Out of 8 crystals that contain titanium, the goal is one with a formation energy of -2.718 eV/atom, within 0.100 eV/atom. Candidates are calculated one after another with MACE-MPA-0 in MACE. Previous calculations have already provided the volume per atom of all candidates, as shown here:

```
candidate           volume per atom (Å³)
Li2TiO3 (C2/c)                       9.0
TiSO (Cmmm)                         14.7
LiTi2O4 (spinel)                    10.7
Sr2TiRuO6 (P4/mcc)                  12.4
TiNbSiC (R3m)                       13.7
TiNi2MoSi4 (P2/m)                   13.2
Zr2TiO6 (Immm)                      10.8
TiV2Si2C5 (R3m)                     11.5
```

Among crystals that contain titanium, a larger volume per atom has mostly gone together with a higher formation energy in earlier results, and we can use that to pick candidates.

First up is TiNi2MoSi4, with a formation energy of -0.420 eV/atom.

Too high. A smaller volume per atom should help, so Li2TiO3 is next, with a volume per atom of 9.0 Å³, and it gives -2.757 eV/atom.

So this crystal is the one, found after two runs.